**Searching crystals of space group I-4m2 for a wanted longitudinal speed of sound**

Using UPET 0.3.1 with PET-OMAD-S, we calculate the longitudinal speed of sound of 11 crystals of space group I-4m2 one at a time until one comes within 0.100 km/s of 9.559 km/s.

We already know the mean atomic mass of each candidate, collected in the table below.

```
candidate   mean atomic mass (u)
Si2GeSnC2                   45.3
Ge5Sn                       80.3
Si4SnC5                     29.1
KLiCdTe2                    82.7
Zn3Te2S                     80.6
Be2CdS3                     37.8
Ga3SbAs2                    80.1
SrCuAgGe2                   80.9
Cd5Te2SeS2                  96.0
In5Sb3As2                  108.9
MgZn2Se2S                   57.5
```

Earlier work on crystals of space group I-4m2 suggests a helpful rule for them: where the mean atomic mass is higher, the longitudinal speed of sound is mostly lower. This guides the choice.

1. First up is Si2GeSnC2, which gives 6.675 km/s.
2. Too low, so a lower mean atomic mass is called for. The next choice is Si4SnC5, at 29.1 u, and it yields 9.590 km/s.

That makes it the crystal the search was after, and it ends after two runs.